To find the biaxial strain in the (001) plane that brings the minimum direct gap of GaAl3N4 (Pm) to 3.13 eV (within 0.03 eV), I ran a series of PBEsol calculations in ABINIT 10.8.3. Keep in mind that I can only compute at 0, +0.75, +1.5 and +2.25 %.

First I tried 0 %. That gives 3.42 eV. With the first run placed at one end of the range of settings and its result too high, all remaining candidates lie on a single side. Among them, +1.5 % comes next, and it gives 3.21 eV. A linear estimate from the last two runs gives roughly +2.07 %, so the next run was at +2.25 %, the closest I can do, with 3.07 eV. The target of 3.13 eV lies between the results for +1.5 % and +2.25 %, which are neighbouring settings, but neither result is within the tolerance. The closer one is +2.25 %, with 3.07 eV. A straight line between the two results reaches the target at about +1.93 %.